Task: set the strain along [100] under uniaxial stress so that the transverse strain of Zr3GeO8 (I-42m) is 0.387 %, within 0.040 %. Method: SevenNet-l3i5+D3(BJ). Program: SevenNet. The available settings are -1, -0.5, +0.5 and +1 %. No other setting can be run.

The first run, at +0.5 %, gives -0.179 %.

Result so far: too low. From physics, a crystal that is stretched in one direction usually shrinks across it. The search therefore continues with -0.5 %, which gives 0.184 %.

A straight line through the last two runs reaches the target at about -1.06 %. The nearest available setting is -1 %. It gives 0.378 %.

This matches 0.387 % within the tolerance. The search stops after three runs.